### Finding the share of O replaced by As that gives SnO (sheet) a target distance to the site's neighbours

Which share of O replaced by As brings the distance to the site's neighbours of SnO (sheet) to 2.72 Å, within 0.01 Å? Calculations with LDA in the unnamed plane-wave code can answer this. Calculations can only be run at the following settings: 0, 6.25, 12.5 and 25 %.

At 25 %, the calculation gives 2.76 Å. With the first run at the end of the available range giving a value that is too high, all remaining settings lie on one side of it. Of these, 12.5 % is tried next and gives 2.72 Å. This meets the target within the tolerance. The search is complete after two runs.